**Finding a target effective electron mass among crystals of space group Pm**

Out of 10 crystals of space group Pm, we want one whose effective electron mass comes to 0.342 mₑ, with a tolerance of 0.030 mₑ. The effective electron mass is computed with r2SCAN in VASP, one candidate after another.

Here are the band gaps of the candidates, all from earlier calculations.

| candidate | band gap (eV) |
|---|---|
| Al2Ga3In2BP8 | 1.0 |
| Al6SbAs2P3 | 0.9 |
| Mg7HgTe8 | 1.7 |
| Bi4Se4I3Br | 1.8 |
| B4PN3 | 1.3 |
| Sr2CaMgC4O12 | 5.2 |
| Cd2Pb2TeSe2S | 0.6 |
| Zn4Cd4Te5Se3 | 1.0 |
| Cs4ZnHgCl8 | 3.5 |
| Zn2Cd2TeSeS2 | 0.6 |

The choice is guided by what earlier results show for crystals of space group Pm: where the band gap is larger, the effective electron mass is mostly larger as well. We start with Mg7HgTe8, which gives 0.198 mₑ. Too low. We pick Bi4Se4I3Br, whose band gap is larger at 1.8 eV, and obtain 0.356 mₑ. This crystal meets the target of 0.342 mₑ within the tolerance, so we stop after two runs.